Finding a target minimum direct gap among crystals that contain sulfur

Among 9 crystals that contain sulfur, the task is to find one with a minimum direct gap of 1.328 eV, within 0.030 eV. Candidates were run with PBEsol in GPAW 26.7.0, one by one. The geometries used here come from an earlier relaxation with PBE, not with the method that produced the tabulated values.

Below are the candidates with their mean atomic mass, a property known in advance.

| candidate | structure | mean atomic mass (u) |
|---|---|---|
| Zr3HfS8 | Amm2 | 59.05 |
| KYS2 | R-3m | 48.03 |
| Mg4Te2SeS | Pm | 57.93 |
| AlAgSeS | Cc | 61.47 |
| Y2GeS4 | I-4m2 | 54.10 |
| Al2HgS4 | P-42m | 54.68 |
| Sc2HgS4 | P-42m | 59.82 |
| KZrAgS3 | Cmcm | 55.73 |
| Pb3TeSeS | P3m1 | 143.37 |

Among crystals that contain sulfur, a higher mean atomic mass has mostly gone with a smaller minimum direct gap in earlier results, and the search uses this.

1. The first candidate is KYS2, whose minimum direct gap comes out at 2.952 eV.
2. The result lies above the target. We therefore moved to a higher mean atomic mass and tried Pb3TeSeS (143.37 u), which gives 0.472 eV.
3. The result lies below the target. We therefore moved to a lower mean atomic mass and tried AlAgSeS (61.47 u), which gives 1.321 eV.

So this is the crystal we were after, and no further candidates need checking.